The question here is at which thickness of a film with (10-10) faces the minimum direct gap of BP (wurtzite) reaches 1.581 eV, within 0.020 eV. We'll answer it with r2SCAN calculations in GPAW 26.7.0. Keep in mind that the choices are 8.3, 11, 13.8 and 16.5 Å. We can't do a run at any other setting.

The first run, at 11 Å, gives 1.717 eV. We're over the target. To see which way things go, we try 8.3 Å, and that gives 1.970 eV. The last change went the wrong way. On the other side, at 13.8 Å, we get 1.656 eV. The last step went the right way but not far enough, so we go further, to 16.5 Å. That gives 1.582 eV. That's within the tolerance of the target, so we can stop here.